To find which of 12 crystals of space group P4/mmm that contain oxygen reaches a volume per atom of 10.315 Å³, to within 0.300 Å³, the candidates go through PBEsol calculations in VASP one at a time. We already have the mean atomic mass of each crystal, as listed here.

| candidate | mean atomic mass (u) |
|---|---|
| TiAl2BiO6 | 40.68 |
| ZrTiGe2O6 | 38.03 |
| SrZrSnPbO6 | 60.07 |
| Y3ClO4 | 45.77 |
| Sr2TiVO6 | 37.00 |
| LiMg14MnO16 | 20.57 |
| NaZr2AlO6 | 32.84 |
| La2MgTiO6 | 44.60 |
| Sr3Hf2TiO9 | 54.11 |
| Ca2MnNiO6 | 28.98 |
| Nd2TiZnO6 | 49.77 |
| Ba3ZnP2O | 79.33 |

Earlier results for crystals of space group P4/mmm that contain oxygen show that those with a higher mean atomic mass mostly have a larger volume per atom. This guides the choice of the next candidate. First up is Sr2TiVO6, which gives 11.484 Å³. The result lies above the target. We move to a crystal with a lower mean atomic mass, NaZr2AlO6 (32.84 u), and get 13.182 Å³. Contrary to the rule of thumb, NaZr2AlO6 lands further from the target, a sign that mean atomic mass alone does not decide the outcome. We go on. Since the result is too high, the search turns to Ca2MnNiO6, whose mean atomic mass is lower at 28.98 u. Its result is 10.170 Å³. That is close enough to the target to end the search, after three runs, with this crystal.